To find a formation energy of -0.674 eV/atom, within 0.100 eV/atom, among 15 crystals that contain yttrium, I ran MACE-MPA-0 calculations in MACE 0.3.16 for one candidate after another. The table below gives the volume per atom of the candidates, taken from earlier calculations.

```json
[
  {"candidate": "LaYCl6 (P-6)", "volume per atom (Å³)": 26.036},
  {"candidate": "YBi3Se4 (Pm-3m)", "volume per atom (Å³)": 28.136},
  {"candidate": "Y3ScO6 (Cm)", "volume per atom (Å³)": 13.382},
  {"candidate": "ErY (WC type)", "volume per atom (Å³)": 31.436},
  {"candidate": "CsRbY2Cd2N4 (P222)", "volume per atom (Å³)": 25.653},
  {"candidate": "Y2Mg3As4 (P-43m)", "volume per atom (Å³)": 29.490},
  {"candidate": "YScN2 (P4/nmm)", "volume per atom (Å³)": 13.271},
  {"candidate": "YHfFe2Co2 (Imm2)", "volume per atom (Å³)": 14.891},
  {"candidate": "YAlP2 (P3m1)", "volume per atom (Å³)": 25.388},
  {"candidate": "La2YScO6 (P-3m1)", "volume per atom (Å³)": 16.756},
  {"candidate": "LaY3O6 (R3)", "volume per atom (Å³)": 15.583},
  {"candidate": "EuYAl6Ru4 (P6/mmm)", "volume per atom (Å³)": 17.545},
  {"candidate": "YScAlN3 (P3m1)", "volume per atom (Å³)": 11.554},
  {"candidate": "YIn3As2Br6 (Fmmm)", "volume per atom (Å³)": 31.398},
  {"candidate": "La2YNbO7 (Ama2)", "volume per atom (Å³)": 14.616}
]
```

Earlier results for crystals that contain yttrium show that those with a larger volume per atom mostly also have a higher formation energy, and this is used to guide the choice of candidates.

For the first candidate, LaYCl6, the formation energy comes out as -2.458 eV/atom.

Since the result is below the target, I chose a crystal with a larger volume per atom, namely ErY (31.436 Å³), which gave 0.000 eV/atom.

Draw a straight line through the last two points. It reaches the target at a volume per atom of roughly 29.955 Å³. Y2Mg3As4, at 29.490 Å³, is the closest match left. It gives -0.700 eV/atom.

That matches the target of -0.674 eV/atom, so this crystal is the one looked for.